Choosing the strain along [001] under uniaxial stress that gives Ge2Sb2Te5 (Cm) a wanted mean nearest-neighbour distance

We look for the strain along [001] under uniaxial stress at which Ge2Sb2Te5 (Cm) has a mean nearest-neighbour distance of 2.8192 Å. A deviation of up to 0.0007 Å is accepted. The calculations use PET-MAD-S 1.6 in UPET 0.3.1. The available settings are limited to -3, -1.5, 0, +1.5 and +3 %.

The first run is at 0 %. It gives 2.8172 Å.

At this point the value is too low. The relevant fact is that stretching a crystal usually moves its atoms apart. This points to +1.5 % as the next setting. The run gives 2.8190 Å.

The result lies within the tolerance. The search took two runs in total.